For GaInSeS (P-6m2), we search for the strain along [1-100] under uniaxial stress that gives a band gap of 1.06 eV within 0.01 eV, calculating each setting with rSCAN in GPAW 26.7.0. Before the calculations, all structures were relaxed with a different method, PBE+D3(BJ). Keep in mind that calculations are available only at -3, -2, -1 and 0 %, so the answer has to be one of these settings.

The calculation at 0 % comes out at 0.98 eV. A value that is too low at an extreme setting leaves only one direction open. Accordingly, -1 % was examined next, and it gave 1.05 eV. That is within the tolerance, which ends the search after two runs.